Among 10 crystals of two elements, one with a transverse speed of sound of 2.478 km/s is sought. The tolerance is 0.090 km/s. Candidates are calculated one after another with MACE-MPA-0 in MACE. Earlier calculations give the volume per atom for every candidate. They are listed below.

| candidate | structure | volume per atom (Å³) |
|---|---|---|
| Ti5Ni3 | P4/mmm | 14.5 |
| GaN | rock salt | 9.7 |
| FeGe2 | P4/mmm | 14.5 |
| CuSn4 | Ccce | 24.6 |
| SrGa2 | P6/mmm | 26.1 |
| Ni7Si4 | P-6m2 | 11.6 |
| Al3Co2 | P-3m1 | 13.7 |
| Ni3Pd | P-6m2 | 12.2 |
| GeS | R3m | 21.0 |
| CdO | wurtzite | 17.0 |

Among crystals of two elements, a larger volume per atom mostly goes with a lower transverse speed of sound. The search uses this to pick candidates. A first calculation for CuSn4 yields a transverse speed of sound of 1.141 km/s. This result is too low. A crystal with a smaller volume per atom is therefore next. This is CdO, with a volume per atom of 17.0 Å³. It gives 1.710 km/s. Too low a value calls for a smaller volume per atom. The next candidate is Ni3Pd, at 12.2 Å³. The result is 2.826 km/s. A linear estimate gives about 13.7 Å³ for the volume per atom. Among the remaining crystals, Al3Co2 at 13.7 Å³ is nearest. It gives 4.014 km/s. For Al3Co2, the value went the wrong way. The volume per atom alone does not decide the outcome. The search continues. Since the result is too high, the next candidate has a larger volume per atom. I chose Ti5Ni3 (14.5 Å³), which gives 2.518 km/s. The target of 2.478 km/s is reached within the tolerance. This crystal is the answer, found after five runs.